The question here is at which biaxial strain in the (0001) plane the volume per atom of Hf4Al2CN (P-3m1) reaches 15.896 Å³, within 0.010 Å³. It is answered with PBEsol calculations in VASP. For this question the available runs cover 0, +0.5, +1 and +1.5 % only.

The search begins at +1.5 %, where the result is 16.090 Å³. Given that stretching a crystal usually gives it more volume, a result that is too high calls for a move toward +1 %. The run there gives 15.989 Å³. A straight line through the last two runs reaches the target at about +0.54 %. The nearest available setting is +0.5 %, which gives 15.892 Å³. This meets the target of 15.896 Å³ within the tolerance, and the search is complete.